# Adjusting biaxial strain in the (0001) plane to reach a set in-plane stress for SnS2 (R-3m)

The biaxial strain in the (0001) plane is sought at which SnS2 (R-3m) has an in-plane stress of -2.422 GPa (tolerance 0.200 GPa). Runs are done with rVV10 in the unnamed plane-wave code. Calculations are restricted to the settings -1.6, -0.8, +0.8 and +1.6 %.

A first run at +1.6 % gives a value of 1.972 GPa. The result so far is too high, and more stretching needs more tensile stress. On that basis the search continues with +0.8 %, which returns 1.023 GPa. By a linear estimate the target lies at about -2.10 %. The nearest setting, -1.6 %, is run next and gives -2.287 GPa. This agrees with the target within tolerance, which ends the search.